# A search among films that contain phosphorus for a chosen ionisation energy

Using PBE+D3 in SIESTA 5.4.2, we calculate the ionisation energy of 10 films that contain phosphorus one by one until a value of 5.421 eV, within 0.030 eV, is found. The geometries entering these calculations come from an earlier relaxation with PBE. For each candidate, the band gap is already known from earlier calculations, and we list it below.

```
candidate,crystal structure,film,band gap (eV)
Al5As4P(11-20),R3m,4.0 Å,2.1
Al2AsP(11-20),R3m,7.9 Å,1.3
ZnGeP2(110),I-42d,3.9 Å,1.3
Al3As2P(11-20),P3m1,8.0 Å,1.2
Al2GaP3(100),I-4m2,7.8 Å,1.4
GaInAsP(11-20),P3m1,6.2 Å,1.1
AlInP2(11-20),R3m,4.0 Å,2.1
Ga5As3P2(11-20),R3m,8.0 Å,1.2
GaAlP2(010),Pmc2_1,20.2 Å,1.4
InBSbP(11-20),P3m1,3.9 Å,1.0
```

Earlier results for films that contain phosphorus show that those with a larger band gap mostly have a higher ionisation energy. We use this to guide the choice among the candidates.

Our first calculation is for Ga5As3P2(11-20), and the result is 5.005 eV.

This is too low, so the next candidate should have a larger band gap. We take Al5As4P(11-20), with a band gap of 2.1 eV, and obtain 5.611 eV.

To bring the value down, the next candidate is Al2GaP3(100), with a smaller band gap, namely 1.4 eV. Its result is 5.460 eV.

The result lies above the target, and we therefore turn to a crystal with a smaller band gap: Al2AsP(11-20), whose band gap is 1.3 eV. It gives 5.434 eV.

This value lies within the tolerance of the target, so this crystal is the one we were looking for.